Which share of Si replaced by Ru brings the gap between filled and empty levels of Si2N2O (Cmc2_1) to 5.935 eV, give or take 0.200 eV? Runs with sX-LDA in VASP 6.6.1 settle it. The atomic positions and cell shapes were taken from HSE06 relaxations done beforehand. The available runs cover 0, 6.25, 12.5 and 25 % and nothing in between.

We start at 25 % and obtain 2.262 eV. With the first run at an extreme setting already falling short, the search can move in one direction only. It continues with 12.5 % and obtains 2.647 eV. That step went the right way but not far enough, so the next run goes further, to 6.25 %. It gives 2.755 eV. The last step was in the right direction but too small. Pushing on to 0 % gives 6.025 eV. The value meets the target of 5.935 eV within the tolerance. The search is complete after four runs.

The following table collects each run described so far, from first to last.

| share replaced (%) | gap between filled and empty levels (eV) |
|---|---|
| 25 | 2.262 |
| 12.5 | 2.647 |
| 6.25 | 2.755 |
| 0 | 6.025 |